To find the share of Ag replaced by Li that gives Ag2PtH2 (Immm) a density of 12.101 g/cm³ (within 0.200 g/cm³), I ran GPAW with PBEsol at several settings. Keep in mind that the settings are limited to 0, 25, 50, 75 and 100 %.

First I tried 100 %. The result was 7.193 g/cm³. The first run used a setting at one end of the range, and its value was too low. So only settings on one side are left. Next I tried 50 %. It gives 9.676 g/cm³. A linear estimate from the last two runs puts the target near 1 %. I used 0 %, the closest setting available. The result was 12.047 g/cm³. This lies within the tolerance of the target. The search took three runs.

Below is each run I described, in the same order.

| share replaced (%) | density (g/cm³) |
|---|---|
| 100 | 7.193 |
| 50 | 9.676 |
| 0 | 12.047 |